# Finding the biaxial strain in the (001) plane that gives MgTaNbO6 (P-42_1m) the wanted minimum direct gap

Let's find which biaxial strain in the (001) plane brings the minimum direct gap of MgTaNbO6 (P-42_1m) to 2.773 eV, within 0.020 eV. The calculations use PBEsol in VASP 6.6.1. We can only run the calculation at a fixed set of settings, namely -3.6, -2.4, -1.2 and 0 %.

Starting at −2.4 %, the result is 2.675 eV. We're below the target, and from one run we can't see which way to go. The next run, at −1.2 %, gives 2.557 eV. If we draw a straight line through the last two runs, it reaches the target at about −3.4 %. The nearest setting we can use is −3.6 %, and that gives 2.766 eV. This result is within the tolerance, which ends the search.